At which share of Mg replaced by Sn does the volume per atom of Mg2SiGeN4 (Pc) come to 13.042 Å³, to within 0.070 Å³? Calculations with PBE in VASP are used to find out. Runs are limited to 0, 25, 50, 75 and 100 %.

The search starts at 25 %, with a result of 12.166 Å³.
The value is too low, and the direction of change is not yet known, so a second run is made at 75 %, giving 13.258 Å³.
The target is bracketed by 25 % and 75 %. A run at 50 %, which lies between the two, gives 12.916 Å³.
Settings 50 % and 75 % are adjacent among those available, and the target of 13.042 Å³ lies between their results. Neither result is within the tolerance. The closest is that of 50 %, at 12.916 Å³. Linear interpolation between the two results reaches 13.042 Å³ at about 59 %.